This search covers 8 crystals that contain hafnium. It looks for an effective electron mass of 0.301 mₑ, within 0.030 mₑ. Each run is an r2SCAN calculation in GPAW for a single candidate. Earlier calculations give the band gap for every candidate. The table lists them.

| candidate | structure | band gap (eV) |
|---|---|---|
| BaCaZrHfO6 | F-43m | 4.0 |
| Hf3TiO8 | C222 | 3.5 |
| ZrHfAl4O10 | Amm2 | 5.4 |
| BaSrHfSnO6 | P4/mmm | 2.6 |
| ZrHfSi2O8 | Immm | 2.2 |
| Hf5SiN8 | F-43m | 1.5 |
| HfSnPb2O6 | P4/mmm | 3.0 |
| HfSi2GeO8 | P2 | 4.5 |

Earlier results cover crystals that contain hafnium. Within this group, the effective electron mass is mostly larger when the band gap is larger. This trend guides the next choice.

1. First, ZrHfSi2O8 is tried. Its effective electron mass is 0.602 mₑ.
2. The value lies above the target. So the next candidate should have a smaller band gap. Hf5SiN8 is chosen, at 1.5 eV. Its result is 0.315 mₑ.

This crystal is the one sought. The search ends after two runs.